# The density of states near the Fermi level of Ta3AlC2 (P6_3/mmc) as a function of biaxial strain in the (0001) plane

Calculations with PBEsol, run in GPAW, were set up to find the biaxial strain in the (0001) plane at which the density of states near the Fermi level of Ta3AlC2 (P6_3/mmc) reached 0.172 states/eV per atom, give or take 0.005 states/eV per atom. Only a fixed set of settings was available for the simulations: -1, 0, +1 and +2 %.

At 0 %, the starting point, the result was 0.198 states/eV per atom. That was too high, and a single run could not show which way to go, so a second run followed at -1 %. It gave 0.173 states/eV per atom. At -1 %, with 0.173 states/eV per atom, the target of 0.172 states/eV per atom was met. The search took two runs.